**A search of crystals that contain ruthenium for a given basal-plane phonon-limited resistivity at 300 K**

Which of 13 crystals that contain ruthenium has a basal-plane phonon-limited resistivity at 300 K of 6.4 μΩ cm, within 0.3 μΩ cm? To find out, the basal-plane phonon-limited resistivity at 300 K was calculated for one candidate after another with r2SCAN in the unnamed code. Earlier calculations give the Fermi velocity for every candidate, as shown in the following table.

```
candidate,structure,mean Fermi velocity (×10⁵ m/s)
Cu2Ru,CdI2 type,4.531
Al2Ru,P4/mmm,8.709
IrRu,R-3m,7.226
IrRu,P4/nmm,6.667
NbRuGe,P-6m2,6.005
NbPtIrRu,P4mm,4.357
NiRu,P4/nmm,3.605
Pt3Ru,P4/mmm,3.769
RhRu,P4/nmm,5.701
RhRu2,CdI2 type,5.606
AlGaRu2,P4/mmm,4.632
PtRu,P4/nmm,5.652
PtRu2,CdI2 type,5.433
```

Previous results indicate that, for crystals that contain ruthenium, those with a higher Fermi velocity tend to have a lower basal-plane phonon-limited resistivity at 300 K. I used this to select the candidates. The search started with IrRu (P4/nmm), giving a basal-plane phonon-limited resistivity at 300 K of 7.6 μΩ cm. Since the result is too high, I moved to IrRu (R-3m), whose Fermi velocity is higher at 7.226 ×10⁵ m/s, and this gives 6.5 μΩ cm. This is close enough to 6.4 μΩ cm to meet the tolerance, so this crystal is the one that was wanted.